### Finding the pressure that gives YNbO4 (Cmmm) a chosen volume per atom

The aim is to find the pressure at which YNbO4 (Cmmm) has a volume per atom of 13.776 Å³, to within 0.020 Å³. Each trial setting is calculated with MACE-MPA-0 using MACE 0.3.16. Runs are available at 0, 1.5, 3 and 4.5 GPa and at no other settings.

Starting at 3 GPa, we get a result of 13.507 Å³. The value obtained so far is too low. Since pressure lowers the volume per atom, the next run uses 0 GPa, which gives 13.763 Å³. With this result inside the tolerance, we stop after two runs.